This search sought the pressure giving Sc2PBr (P4/mmm) a density of states near the Fermi level of 1.07 states/eV per atom, within 0.01 states/eV per atom. All runs used PBEsol with GPAW. Runs were possible only at 0, 4, 8 and 12 GPa.

At 0 GPa, the first run gave 1.17 states/eV per atom.

An initial value above the target, obtained at the limit of the range, left settings on only one side to try. Next was 4 GPa: 1.13 states/eV per atom.

The direction was right, the step too small. The next run, at 12 GPa, gave 1.07 states/eV per atom.

The result fell inside the tolerance, so no further runs were made. The search took three runs.